# The density of LiCdPO4 (I-4) as a function of biaxial strain in the (110) plane: search for the target value

At which biaxial strain in the (110) plane does the density of LiCdPO4 (I-4) come to 3.65 g/cm³, within 0.01 g/cm³? This is answered by PBE calculations carried out in Quantum ESPRESSO 7.5. Calculations can be carried out only at -1.6, -0.8, 0, +0.8 and +1.6 %.

The calculation at 0 % yields 3.71 g/cm³. It is known that stretching a crystal usually lowers its density. With the current value too high, +0.8 % was therefore chosen next, and 3.68 g/cm³ was obtained. A linear estimate from the last two runs puts the target near +1.60 %. At +1.6 %, the closest setting available, 3.65 g/cm³ is obtained. Since the target is reached within the tolerance, the search is complete.